The target is an electron affinity of 3.742 eV for SnO (P4/nmm), with an accepted deviation of 0.050 eV. The required number of layers is found from a series of vdW-DF-C09 calculations in SIESTA. The available settings are limited to 1, 2, 3 and 4 layers, and no runs are possible at other values.

The search is started at 1 layer, where 2.257 eV is found. The first run was made at the extreme setting of the range, and the value obtained there was too low. Only settings on one side remain, so 3 layers is run next. It gives 3.751 eV. The search therefore ends, the target of 3.742 eV having been reached within the tolerance after two runs.